Goal: a density of states near the Fermi level of 0.908 states/eV per atom, within 0.030 states/eV per atom, among 10 crystals that contain titanium. One candidate per run, calculated with WC in Elk. Geometries were relaxed with PBEsol in a preceding step. The mean atomic mass of each candidate is already known:

```
candidate,structure,mean atomic mass (u)
HfTiC2,P4/mmm,62.59
TiTaCu2,Pmmm,88.98
TiNiPtRu,P4mm,100.68
TiTaC2,R-3m,63.21
TiTaGe2,R-3m,93.52
Ti2Co,antifluorite,51.56
TiNiSb,half-Heusler,76.11
TiTaN2,P4/mmm,64.21
Ti2Pt,antifluorite,96.94
TiCrC2,R-3m,30.97
```

Within crystals that contain titanium, candidates with a higher mean atomic mass have mostly shown a higher density of states near the Fermi level in earlier results, which directs the selection. First, TiNiPtRu is calculated. Its density of states near the Fermi level is 1.069 states/eV per atom. Since the value is too high, the next candidate is TiTaCu2, whose mean atomic mass is lower (88.98 u). Result: 0.921 states/eV per atom. The crystal therefore meets the target 0.908 states/eV per atom, which completes the search.